Goal: find which of 8 crystals that contain titanium has a formation energy of -0.8952 eV/atom, within 0.1000 eV/atom. The formation energy is calculated for one candidate at a time with MACE-MPA-0 in MACE. Mean nearest-neighbour distance of each candidate, from earlier calculations:

\begin{tabular}{lrr}
\hline
candidate & structure & mean nearest-neighbour distance (Å) \\
\hline
TiAl4W & Amm2 & 2.6736 \\
TiNi3 & P6\_3/mmc & 2.5190 \\
BaTiO3 & Amm2 & 2.0700 \\
TiNb2MnP2 & Pmn2\_1 & 2.4573 \\
Hf3TiO8 & I-42m & 1.9840 \\
ZrTi2MoSi4 & Pm & 2.4872 \\
Ti4Pt4SnPb3 & P-43m & 2.7154 \\
TiCrN2 & P6\_3/mmc & 2.0795 \\
\hline
\end{tabular}

Guide for the choice: in earlier results for crystals that contain titanium, mean nearest-neighbour distance and formation energy mostly rise together, a larger mean nearest-neighbour distance with a higher formation energy.

First candidate: Hf3TiO8, with a formation energy of -3.5645 eV/atom. Since the value is too low, TiNi3 is tried next for its larger mean nearest-neighbour distance of 2.5190 Å. It gives -0.4680 eV/atom. The last two results give a linear estimate of about 2.4452 Å for the mean nearest-neighbour distance. Among the remaining crystals TiNb2MnP2 is closest, at 2.4573 Å. It gives -0.8971 eV/atom. Close enough to -0.8952 eV/atom, so this crystal is the one looked for.